## Ru (hcp): the pressure that gives a chosen volume per atom

The volume per atom of Ru (hcp) is to be brought to 12.87 Å³, within 0.02 Å³, by choosing the pressure. The calculations use SIESTA with LDA. Calculations can be done at 0, 2.5, 5, 7.5 and 10 GPa and at no other setting.

At 0 GPa, the first run gives 13.15 Å³.

It is known that pressure lowers the volume per atom. With the current value too high, the search continues at 5 GPa, which yields 12.98 Å³.

A linear estimate from the last two runs puts the target at about 8.2 GPa. The nearest available setting, 7.5 GPa, gives 12.90 Å³.

The last step went the right way but not far enough, so the next run is at 10 GPa, further on. It gives 12.82 Å³.

Both 7.5 GPa and 10 GPa miss 12.87 Å³, although the target lies between their results and no setting exists between them. The best available choice is 7.5 GPa, which gives 12.90 Å³. A linear estimate puts the crossing near 8.4 GPa.

For reference, the runs are listed below in the sequence in which they were performed.

| pressure (GPa) | volume per atom (Å³) |
|---|---|
| 0 | 13.15 |
| 5 | 12.98 |
| 7.5 | 12.90 |
| 10 | 12.82 |